### Finding the biaxial strain in the (0001) plane at which Sc2GaN3 (P-3m1) reaches a target in-plane stress

The in-plane stress of Sc2GaN3 (P-3m1) should come to 2.4 GPa, within 0.5 GPa. Calculations in Quantum ESPRESSO with PBEsol show at which biaxial strain in the (0001) plane this happens. Runs are possible only at -1, -0.5, +0.5 and +1 %.

The first run, at +1 %, gives 4.8 GPa.
With the value too high, the search turns to -0.5 %, because more stretching needs more tensile stress. The run gives -2.6 GPa.
By a straight line through the two latest runs, the target falls at about +0.51 %. The closest setting, +0.5 %, yields 2.4 GPa.
The value falls within the tolerance. No further run is needed.